This search asks which shear strain between [001] and [100] gives NbV3O8 (Cmmm) a mean nearest-neighbour distance of 1.9505 Å, to within 0.0010 Å. Each step is a PBE calculation in SIESTA. Only the settings 0, +2.25, +4.5 and +6.75 % are available for calculation.

Starting at +6.75 %, we get 1.9368 Å. The search starts at an extreme setting, and the value there is too low. That leaves only one direction to go. Setting +4.5 % comes next and yields 1.9423 Å. That step helped but fell short, and the next run goes further, to +2.25 %, yielding 1.9481 Å. We continue in the same direction to 0 % and obtain 1.9542 Å. Neither 0 % nor +2.25 % hits the target within the tolerance, although these neighbouring settings bracket 1.9505 Å. The closest result belongs to +2.25 %, at 1.9481 Å. Drawing a straight line between the two gives an estimate of about +1.4 % for where the target lies.